Finding the biaxial strain in the (100) plane that gives Y2PCl3 (P4/mmm) a set mean nearest-neighbour distance

We calculate the mean nearest-neighbour distance of Y2PCl3 (P4/mmm) with PET-MAD-S 1.6 in UPET 0.3.1 at several values of the biaxial strain in the (100) plane until it equals 2.61 Å within 0.01 Å. Runs can be made at -4.5, -3, -1.5 and 0 % only.

At 0 %: 2.69 Å. So far the value is too high, and stretching a crystal usually moves its atoms apart. This points to -1.5 %, giving 2.65 Å. The last two runs, joined by a straight line, point to about -3.0 %. At -3 %, the closest available, the result is 2.61 Å. This matches 2.61 Å within the tolerance. The search ends after three runs.